**Search among crystals that contain bromine for a target Young's modulus**

This section searches 10 crystals that contain bromine for a Young's modulus of 23.7 GPa ± 2.0 GPa. Calculations use PBE+D3(BJ) in GPAW, one candidate at a time. Values of the volume per atom, known from earlier calculations, are:

| candidate | structure | volume per atom (Å³) |
|---|---|---|
| ZrAsBr | P3m1 | 25.279 |
| TiPBr | P3m1 | 20.749 |
| In2PBr | Pmn2_1 | 29.160 |
| VBr2 | CdI2 type | 24.904 |
| CaCdBr4 | C2/m | 30.469 |
| CdHgI2Br2 | P-4m2 | 36.696 |
| MoAsBr | R3m | 19.747 |
| Mg2AsBr | R3m | 27.902 |
| TiPbBr6 | R3 | 31.713 |
| ZrHf2TiBr4N4 | Fmm2 | 20.412 |

Among crystals that contain bromine, a larger volume per atom has mostly gone with a lower Young's modulus in earlier results, and the search uses this. The search starts with MoAsBr, which gives 94.4 GPa. The result exceeds the target. The next choice, CdHgI2Br2, has a larger volume per atom of 36.696 Å³ and gives 13.3 GPa. This is too low, so a crystal with a smaller volume per atom is next: TiPbBr6, with 31.713 Å³. It gives 16.1 GPa. The value is too low. CaCdBr4, whose volume per atom is smaller at 30.469 Å³, is calculated next and gives 22.0 GPa. This crystal fits the search, which ends after four runs.